Which strain along [001] under uniaxial stress gives Co2Ni (Cm) a density of 9.178 g/cm³, within 0.006 g/cm³? To find out, we ran r2SCAN calculations in VASP at several settings. The available settings for this search are 0, +1, +2 and +3 %, so the answer has to be taken from these alone.

We begin at +3 %, which yields 9.095 g/cm³. Because stretching a crystal usually lowers its density, a result that is too low tells us which side of the range to try next. We therefore choose +2 % and obtain 9.136 g/cm³. Based on a linear estimate through the last two runs, the target should lie at about +1.0 %. At +1 %, the nearest available setting, the result is 9.176 g/cm³. The result is close enough to the target of 9.178 g/cm³, and the search stops after three runs.